# Biaxial strain in the (11-20) plane as a route to a target strain normal to the plane in LaLuO3 (P3m1)

Calculations with PET-OMat-S in UPET serve to find the biaxial strain in the (11-20) plane that brings the strain normal to the plane of LaLuO3 (P3m1) to -0.70 %, to within 0.20 %. Calculations are available only at -1.6, -0.8, +0.8 and +1.6 %, so the answer must be chosen from these settings.

A first calculation at +1.6 % yields -1.68 %.

Because a crystal that is stretched in a plane usually gets thinner across it, a value that is too low calls for a move to -0.8 %. That setting gives 0.88 %.

A linear estimate places the target at about +0.68 %. At +0.8 %, the nearest available setting, the result is -0.84 %.

This agrees with the target of -0.70 % within the tolerance, so the search ends after three runs.